Finding a crystal with a set Young's modulus among crystals of space group Cm

Which of 11 crystals of space group Cm has a Young's modulus of 61.0 GPa, within 3.0 GPa? The search answers this by calculating one candidate at a time with MACE-MPA-0+D3(BJ) in MACE. Previous calculations provide the mean nearest-neighbour distance of all candidates. The table below lists them.

```
candidate,mean nearest-neighbour distance (Å)
ScAl2InSe6,2.49
Y2SiGeO7,1.79
Mg6Te5Se,2.71
MgBeCd2Te4,2.62
MgZnCd2O4,2.03
Hf2Sn2Se7S,2.65
Ca4TeSe3,2.86
Ga5AsP4,2.37
AlGa3In2Sb2As4,2.52
Ga2In2Te2SeS,2.55
Sn3Se4S2,2.64
```

The choice of candidates is guided by earlier results. For crystals of space group Cm, those with a larger mean nearest-neighbour distance mostly have a lower Young's modulus.

A first calculation for Mg6Te5Se yields a Young's modulus of 33.7 GPa. The result is too low. So the search turns to a smaller mean nearest-neighbour distance. The choice is ScAl2InSe6, at 2.49 Å. Its result is 56.4 GPa. The value is below the target. The next candidate should have a smaller mean nearest-neighbour distance. Ga5AsP4 has 2.37 Å, and it gives 107.0 GPa. The mean nearest-neighbour distance of the wanted crystal is expected between 2.37 Å and 2.49 Å. This follows from the results so far and the rule used in the search. No untried candidate falls between these values. The search closes after three runs. The nearest result is that of ScAl2InSe6, at 56.4 GPa.